# Share of Zr replaced by Sn as a means to set the birefringence of ZrO2 (P4_2/nmc)

The aim here is to find the share of Zr replaced by Sn that gives ZrO2 (P4_2/nmc) a birefringence of -0.1314, within 0.0030. All runs use r2SCAN, in the unnamed code. Runs are available only at 0, 25, 50 and 75 %.

The first run, at 75 %, gives -0.0718. Too high a result at the end of the range leaves only one direction open. The first run gave such a result. The next run therefore uses 25 %. It yields -0.1064. This is closer, but still short of the target. The next run goes on to 0 %. It gives -0.1319. This lies close enough to the target of -0.1314. The search stops after three runs. Interpolation between the runs puts the exact value of -0.1314 at about 0.5 %.